For Si7Ge (R3m), the aim is a density of 2.785 g/cm³, within 0.005 g/cm³, and the quantity to be varied is the biaxial strain in the (0001) plane. The calculations were carried out at the MACE-MPA-0 level in MACE 0.3.16. Calculations are, however, available only at -2.25, -1.5, -0.75 and 0 %, so the answer must be drawn from these settings alone.

The calculation at 0 % returns 2.693 g/cm³. Because stretching a crystal usually lowers its density, a value that is too low indicates which side of the range to explore. The next run, at -1.5 %, yields 2.754 g/cm³. A straight line through the last two runs reaches the target at about -2.26 %. The nearest available setting is -2.25 %, which gives 2.785 g/cm³. With the target met to within the tolerance, nothing further is required.